Calculations (HSE06, VASP) are used to find at which strain along [110] under uniaxial stress the band gap of GaAs (zinc blende) equals 0.898 eV, to within 0.020 eV. Geometries: relaxed earlier with PBE. Only the settings 0, +1.5, +3 and +4.5 % are available for calculation.

Starting at 0 %, a value of 1.035 eV is found. +1.5 % was chosen next, because the first run, made at one end of the range, had given a value that was too high and left settings on only one side. It gave 0.895 eV.

This meets the target of 0.898 eV within the tolerance. No further runs were made. The interpolated setting for 0.898 eV is about +1.47 %.